### Searching crystals that contain thallium for a target volume per atom

The question is which of 9 crystals that contain thallium has a volume per atom of 16.6 Å³. A tolerance of 0.6 Å³ is allowed. Each candidate is calculated one at a time with SevenNet-0 in SevenNet.

The following table shows the mean atomic mass for each candidate. These values are known in advance.

| candidate | mean atomic mass (u) |
|---|---|
| Ca2TaTlO6 (P4/mmm) | 56.1 |
| YTlAgAuO4 (P3m1) | 82.8 |
| K2TlAuI6 (P4/mmm) | 124.1 |
| ScTlSe2 (R-3m) | 101.8 |
| LuTlSe2 (R-3m) | 134.3 |
| TlCuF4 (R-3m) | 57.3 |
| ScZnTlC2 (P-4m2) | 67.7 |
| YTlO3 (R32) | 68.3 |
| Zr2TlC (P6_3/mmc) | 99.7 |

Among crystals that contain thallium, a higher mean atomic mass mostly goes with a larger volume per atom. Earlier results show this. We use it to pick the next candidate. The first calculation is for TlCuF4. It yields 13.6 Å³. The result lies below the target. So we move to a higher mean atomic mass. ScZnTlC2, with 67.7 u, gives 16.3 Å³. This crystal fits. The search is complete after two runs.